The task is to find, among 8 crystals that contain oxygen, a crystal with a refractive index of 1.46, to within 0.03. Each candidate is calculated separately with r2SCAN in the unnamed plane-wave code. Earlier calculations provide a useful starting point. The table lists the band gap of every candidate.

```
candidate,band gap (eV)
SiO2 (C222_1),6.330
Pb3O4 (Pbam),1.347
Ba2SrTi3O9 (Pm),2.542
NaLi3PbO4 (P-1),1.927
HfSnO4 (Pnc2),3.736
La3NbO7 (Pnma),3.465
YAlCO (P6_3mc),1.675
Si2GeSnO8 (P1),3.919
```

Earlier results for crystals that contain oxygen show that those with a larger band gap mostly have a lower refractive index. We use this to guide the choice.

The search opens with La3NbO7, whose refractive index turns out to be 2.14. That is too high, so next we pick a crystal with a larger band gap: SiO2, at 6.330 eV. It gives 1.47. The result lies within the tolerance, so we have found the crystal we wanted after two runs.